Which of 9 crystals of space group I4/mmm reaches a Fermi velocity of 2.620 ×10⁵ m/s, within 0.200 ×10⁵ m/s? Each candidate is calculated in turn with LDA (VWN) in FLEUR MaX-R8.1. All structures used here had previously been relaxed with PBE.

The candidates and their known mean atomic mass are these:

| candidate | mean atomic mass (u) |
|---|---|
| WGe2 | 109.7 |
| Cr2Al | 43.7 |
| Ni2Pt | 104.2 |
| Fe2Ni | 56.8 |
| Zr2Ag | 96.8 |
| Cu2Pt | 107.4 |
| Ag2Pt | 136.9 |
| Au2Pt | 196.3 |
| TiH2 | 16.6 |

For crystals of space group I4/mmm, earlier results show that a higher mean atomic mass mostly goes with a higher Fermi velocity, and this guides the choice. First, Ag2Pt is calculated, giving 7.859 ×10⁵ m/s. Since the result is too high, TiH2 is taken next, with its lower mean atomic mass of 16.6 u. It gives 2.213 ×10⁵ m/s. Drawn through the last two results, a straight line meets the target at a mean atomic mass of about 25.3 u. Nearest among those left is Cr2Al, at 43.7 u. It yields 2.611 ×10⁵ m/s. The result meets the target of 2.620 ×10⁵ m/s within the tolerance, so this is the crystal sought.